Calculations with r2SCAN in the unnamed plane-wave code are used to find the biaxial strain in the (001) plane for which MgAl3B8 (Pmmm) attains a mean nearest-neighbour distance of 1.964 Å, to within 0.001 Å. The settings considered here are restricted to 0, +1.2, +2.4 and +3.6 %.

Starting at 0 %, the calculation gives 1.944 Å. It is known that stretching a crystal usually moves its atoms apart. With the current value too low, the calculation was therefore repeated at +1.2 %, which yielded 1.956 Å. A straight line through the last two runs reaches the target at about +2.0 %. The nearest available setting, +2.4 %, gives 1.964 Å. This meets the target: at +2.4 %, a value of 1.964 Å is obtained, after three runs in total.